Selecting a crystal by formation energy from crystals that contain caesium

Which of 12 crystals that contain caesium comes to a formation energy of -1.9107 eV/atom, within 0.0700 eV/atom? Calculations with SevenNet-l3i5 in SevenNet, made one candidate at a time, answer this.

Earlier calculations provide the following values of the mean nearest-neighbour distance for the candidates.

| candidate | mean nearest-neighbour distance (Å) |
|---|---|
| CsRbGeF6 (F-43m) | 2.1412 |
| CsRbTiCl6 (F-43m) | 2.6606 |
| CsYSn2O6 (I-42m) | 2.2198 |
| CsLaBi2O7 (P4/mmm) | 2.2639 |
| CsLuS2 (R-3m) | 2.9168 |
| Cs4KF5 (C2/m) | 2.9067 |
| Cs3CuS (P6_3/mmc) | 3.4127 |
| CsLaTi2Te6 (P-6m2) | 2.9549 |
| Cs2TiI3Br3 (R3m) | 2.9478 |
| CsAuI3 (I4/mmm) | 2.9955 |
| Cs2SiCl3F3 (Fmm2) | 2.2896 |
| CsNbO3 (P4mm) | 2.1501 |

Among crystals that contain caesium, a larger mean nearest-neighbour distance has mostly gone with a higher formation energy in earlier results. This guided the choice of candidates.

1. A first calculation for Cs2TiI3Br3 gave -1.4498 eV/atom.
2. As the result was above the target, the next candidate needed a smaller mean nearest-neighbour distance. CsRbTiCl6, with 2.6606 Å, gave -1.8699 eV/atom.

This crystal is the one that was sought, and the search ended after two runs.